Among 13 films that contain bismuth, one with an ionisation energy of 4.346 eV, within 0.060 eV, is sought. Candidates are calculated one at a time with PBEsol in GPAW. The crystal structures were relaxed beforehand with PBE. Earlier calculations provide the band gap of every candidate, listed below.

```
candidate          crystal structure                    film  band gap (eV)
NaBiF4(11-20)                   R-3m                   8.2 Å           4.26
Bi2SeO2(101)                  I4/mmm                   3.7 Å           1.56
ZnHgBiBr(11-20)                 P3m1                   7.0 Å           0.65
Ge2BiSbTe5(010)                   Cm                   6.2 Å           0.82
Bi2Sb2Te3Se3(010)                 Cm                   4.2 Å           1.54
NaBiSe2(001)                   Fd-3m                  15.1 Å           1.31
BiSb(11-20)                        –  9 Å, Sb at the surface           0.19
In2BiSb(110)                       –  9 Å, Bi at the surface           0.50
Ga2BiP(11-20)                    R3m                   8.4 Å           0.66
Bi2SO2(101)                   I4/mmm                  11.1 Å           1.63
AlBiO3(11-20)                    R3c                  10.8 Å           2.30
AlGaBiSb(11-20)                  R3m                   4.5 Å           0.99
TlBiSe2(11-20)                  R-3m                   8.6 Å           1.11
```

In earlier results for films that contain bismuth, the ionisation energy is mostly higher where the band gap is larger. Candidates are chosen accordingly. The search starts with TlBiSe2(11-20), whose ionisation energy comes out as 4.762 eV. Since the value is too high, the search moves to a smaller band gap: In2BiSb(110) (0.50 eV), giving 4.249 eV. The last two results, joined by a straight line, reach the target at a band gap of about 0.62 eV. Of the remaining crystals, ZnHgBiBr(11-20) with 0.65 eV is closest. It gives 4.738 eV. Search ended without a match after three runs. From the results and the search rule, the wanted crystal should have a band gap between 0.50 eV and 0.65 eV, but no untried candidate falls in that range. Closest result: In2BiSb(110), at 4.249 eV.